### Selection of crystals with the bcc structure by heat capacity at 300 K

The question addressed here is which of 8 crystals with the bcc structure has a heat capacity at 300 K of 23.7 J/(K·mol of atoms), within 0.1 J/(K·mol of atoms). The heat capacity at 300 K is calculated for one candidate at a time with PBEsol in Quantum ESPRESSO 7.5. For each candidate the mean nearest-neighbour distance is known from prior calculations, as set out below.

```
candidate  mean nearest-neighbour distance (Å)
Cr                                       2.437
V                                        2.562
Au                                       2.805
Nb                                       2.833
Sr                                       4.050
W                                        2.730
Ta                                       2.838
Ba                                       4.227
```

Among crystals with the bcc structure, previous calculations indicate that a larger mean nearest-neighbour distance generally accompanies a higher heat capacity at 300 K. The search is directed accordingly.

1. For Nb, the first candidate, the heat capacity at 300 K is found to be 25.1 J/(K·mol of atoms).
2. Because this value is above the target, the next calculation concerns V, whose mean nearest-neighbour distance is smaller, at 2.562 Å. It returns 24.6 J/(K·mol of atoms).
3. The value lies above the target. The next candidate is therefore Cr, with a smaller mean nearest-neighbour distance of 2.437 Å, and its calculation yields 22.5 J/(K·mol of atoms).

The search ended without a match. The results obtained and the rule that guided the search indicate that the sought crystal would have a mean nearest-neighbour distance between 2.437 Å and 2.562 Å, yet none of the remaining candidates falls within that range. The closest result was that of V, at 24.6 J/(K·mol of atoms).